# Data for Ti3Ga (P6_3/mmc): mean nearest-neighbour distance against strain along [11-20] under uniaxial stress

At which strain along [11-20] under uniaxial stress does the mean nearest-neighbour distance of Ti3Ga (P6_3/mmc) reach 2.7729 Å, within 0.0008 Å? This is determined by calculations with PET-MAD-S 1.6+D3(BJ) in UPET. No settings other than -1.5, -0.75, 0, +0.75 and +1.5 % were considered in the calculations.

At +0.75 %, the first run yields 2.7707 Å.

The next run used +1.5 %, which gave 2.7729 Å. This setting was chosen on the side indicated by physics, since stretching a crystal usually moves its atoms apart and the preceding value was too low.

The target 2.7729 Å is thereby reached within the tolerance, and no further runs were made.